Which of 10 crystals of space group P6_3/mmc that contain carbon has a volume per atom of 10.85 Å³, within 0.20 Å³? We calculate the volume per atom with MACE-MPA-0 in MACE, one candidate at a time. For every candidate, the mean atomic mass is already known. The table lists it.

| candidate | mean atomic mass (u) |
|---|---|
| Ti3GeC2 | 40 |
| Zr2SnC | 78 |
| Ti2SnC | 57 |
| Hf2CS | 100 |
| Hf2SnC | 122 |
| Ti2VC2 | 34 |
| AlW3C2 | 100 |
| Ti4Al3C6 | 26 |
| LuAl3C3 | 42 |
| Zr2AlC | 55 |

Earlier results tell us something helpful about crystals of space group P6_3/mmc that contain carbon: those with a higher mean atomic mass mostly have a larger volume per atom. We let this guide the search.

Starting with Hf2SnC, we get a volume per atom of 17.44 Å³. The result is above the target. Following the rule of thumb, we move to a lower mean atomic mass and choose LuAl3C3 (42 u), which gives 12.10 Å³. We are above the target, so we go to Ti4Al3C6, whose mean atomic mass of 26 u is lower. This gives 10.76 Å³. This lies within the tolerance, so the search ends with this crystal.